The question is at which biaxial strain in the (001) plane the mean nearest-neighbour distance of B2PN (P-4m2) reaches 1.720 Å, within 0.001 Å, and PBEsol calculations in Quantum ESPRESSO are used to find it. We can run the calculation at -2.4, -1.6, -0.8 and 0 % and at no other setting.

At -2.4 %, the first result is 1.704 Å. Because stretching a crystal usually moves its atoms apart, a result that is too low points toward -0.8 %. Running that setting gives 1.720 Å. The result is within the tolerance, which ends the search after two runs.